For Si7Ge8Sn (P-4m2), the pressure is varied until the mean nearest-neighbour distance reaches 2.390 Å within 0.003 Å, with each run calculated by PBE in CP2K. The choice is limited to 0, 2, 4 and 6 GPa, because runs were possible only at these settings.

The first run, at 0 GPa, gives 2.450 Å. Up to this point the value was too high. It is known that pressure usually brings the atoms closer together, so the search moved to 2 GPa and obtained 2.428 Å. A straight line through the last two runs reaches the target at about 5.5 GPa. The nearest available setting is 6 GPa, which gives 2.391 Å. The result lies close enough to 2.390 Å to count as a match, and the search stopped here.

All of these runs are collected in the following table in the order they were carried out.

| pressure (GPa) | mean nearest-neighbour distance (Å) |
|---|---|
| 0 | 2.450 |
| 2 | 2.428 |
| 6 | 2.391 |